Finding a wanted minimum direct gap among crystals that contain nitrogen

The task is to find, among 9 crystals that contain nitrogen, a crystal whose minimum direct gap is 3.96 eV to within 0.10 eV. I run GLLB-SC calculations in GPAW 26.7.0 for one candidate after another. Before these calculations, I relaxed the crystal structures with PBEsol. The table below gives the mean atomic mass of each candidate, which is known in advance.

\begin{tabular}{lrr}
\hline
candidate & structure & mean atomic mass (u) \\
\hline
NaNO2 & Imm2 & 17.2 \\
YAl7N8 & Cmmm & 24.4 \\
Si2PbN4 & Imma & 45.6 \\
Zr3Ge3N8 & R3 & 43.1 \\
Al2B3N5 & C2 & 15.6 \\
SiGe5N8 & R-3m & 35.9 \\
Hf5SiN8 & R-3m & 73.8 \\
ScAl3N4 & C2/m & 22.7 \\
Hf3Si3N8 & C2 & 52.3 \\
\hline
\end{tabular}

Among crystals that contain nitrogen, a higher mean atomic mass mostly goes with a smaller minimum direct gap, as earlier results show. This tells me which candidate to try.

I begin the search with NaNO2 and obtain a minimum direct gap of 4.68 eV. That is too high, so I turn to a crystal with a higher mean atomic mass: YAl7N8, whose mean atomic mass is 24.4 u. It gives 5.59 eV. With YAl7N8 the value moved the wrong way, which shows that the mean atomic mass is not the only thing that matters. The search goes on. Since the value is too high, I choose a crystal with a higher mean atomic mass, namely Si2PbN4 at 45.6 u. Its result is 1.11 eV. From the last two results, a straight line suggests a mean atomic mass near 32.1 u. I take SiGe5N8, the nearest of those left at 35.9 u, and obtain 3.88 eV. With this crystal I have found the one with 3.96 eV, after four runs in all.